# Screening crystals of three elements by band gap

Which crystal, of 14 crystals of three elements, reaches a band gap of 3.3 eV, within 0.1 eV? Candidates are calculated singly with revPBE+D3(BJ) in CP2K 2026.2. Known values of the mean nearest-neighbour distance, from earlier calculations:

| candidate | structure | mean nearest-neighbour distance (Å) |
|---|---|---|
| ZnAl2O4 | spinel | 1.92 |
| In2PBr | Pmn2_1 | 2.65 |
| Ga4InP5 | I-4m2 | 2.37 |
| Al3AsP2 | P3m1 | 2.35 |
| NaBiSe2 | R-3m | 2.95 |
| Ga2AsN | P-4m2 | 2.14 |
| ZnIn2O4 | spinel | 2.09 |
| Al3As2P | Imm2 | 2.38 |
| AgBiSe2 | P4/mmm | 2.84 |
| ZnCdTe2 | R3m | 2.68 |
| BaSeO4 | F-43m | 1.93 |
| GaAlP2 | Cm | 2.34 |
| BaPbO2 | Pma2 | 2.37 |
| Mg3ZnO4 | Pm-3m | 2.12 |

Earlier results for crystals of three elements suggest that a larger mean nearest-neighbour distance usually comes with a smaller band gap. The search uses this.

The search starts with ZnIn2O4, which gives 1.3 eV. The result falls short of the target, so a crystal with a smaller mean nearest-neighbour distance follows. ZnAl2O4, with 1.92 Å, gives 4.2 eV. A straight line through the last two results puts the target at a mean nearest-neighbour distance of about 1.97 Å. BaSeO4 comes nearest among those left, at 1.93 Å, and gives 3.3 eV. A match. Search finished after three runs.